The aim is to find, among 13 crystals that contain zirconium, a crystal whose mean nearest-neighbour distance is within 0.020 Å of 1.692 Å. Each candidate is calculated in turn with HSEsol in the unnamed code. The table gives the known mean atomic mass of each candidate.

| candidate | structure | mean atomic mass (u) |
|---|---|---|
| Zr3Al3PdRh2 | P-62m | 74.10 |
| Zr2C | CdI2 type | 64.82 |
| Zr2S | P6_3/mmc | 71.50 |
| Zr2N | CdI2 type | 65.48 |
| Zr3Al3Ag2Pd | P-62m | 75.20 |
| Zr3Al3PdIr2 | P-62m | 93.94 |
| Zr2GaC | P6_3/mmc | 66.05 |
| Zr2CN | Pnnm | 52.12 |
| ZrCo | CsCl type | 75.08 |
| ZrSiO4 | I4_1/amd | 30.55 |
| Zr2C | R-3m | 64.82 |
| Zr2AlSi2 | Immm | 53.12 |
| Zr4CN2 | I-4m2 | 57.85 |

The choice uses the trend found earlier for crystals that contain zirconium: a higher mean atomic mass mostly comes with a larger mean nearest-neighbour distance.

1. The first candidate, Zr4CN2, gives 2.240 Å.
2. Too high. The next candidate has a lower mean atomic mass: ZrSiO4, at 30.55 u, gives 1.700 Å.

The search therefore ends here, with this crystal as the one sought.